At which biaxial strain in the (001) plane does the density of SiGe2Sn (P-4m2) reach 4.93 g/cm³, within 0.01 g/cm³? I ran PET-MAD-S 1.6 calculations in UPET to find out. Calculations were possible at -1, 0, +1 and +2 %, and at no other settings.

Run 1 at 0 % comes out at 4.88 g/cm³.
The value so far is too low. Since stretching a crystal usually lowers its density, the next run goes to −1 %, which gives 4.93 g/cm³.
This one is inside the tolerance, and the search ends with two runs.